### Crystals of space group R3m: selection by elastic constant C11

The aim is to find which of 10 crystals of space group R3m has an elastic constant C11 of 195 GPa, within 20 GPa. The elastic constant C11 is calculated with MACE-MPA-0 in MACE 0.3.16, one candidate at a time. From earlier calculations, the mean nearest-neighbour distance is known for every candidate. The values are shown below.

<table>
<tr><th>candidate</th><th>mean nearest-neighbour distance (Å)</th></tr>
<tr><td>CdSnPb2Se4</td><td>3.0026</td></tr>
<tr><td>Rb4ZnAsP</td><td>2.9734</td></tr>
<tr><td>ZrMoCN</td><td>2.2164</td></tr>
<tr><td>MgPbSeC</td><td>2.3622</td></tr>
<tr><td>MgHfO3</td><td>2.0070</td></tr>
<tr><td>CuSiAsS</td><td>2.2388</td></tr>
<tr><td>Ge4TeSe3</td><td>2.6880</td></tr>
<tr><td>HfMoCN</td><td>2.2113</td></tr>
<tr><td>Sc2Hf3C4N</td><td>2.2905</td></tr>
<tr><td>NaAgBrCl</td><td>2.8648</td></tr>
</table>

The choice is guided by earlier results for crystals of space group R3m, in which a larger mean nearest-neighbour distance was mostly accompanied by a lower elastic constant C11.

For the first candidate, CuSiAsS, the calculated elastic constant C11 is 112 GPa. Since the result is below the target, a crystal with a smaller mean nearest-neighbour distance is chosen next. This is MgHfO3, whose mean nearest-neighbour distance is 2.0070 Å, and its result is 203 GPa. This crystal meets the target of 195 GPa within the tolerance, and the search ends after two runs.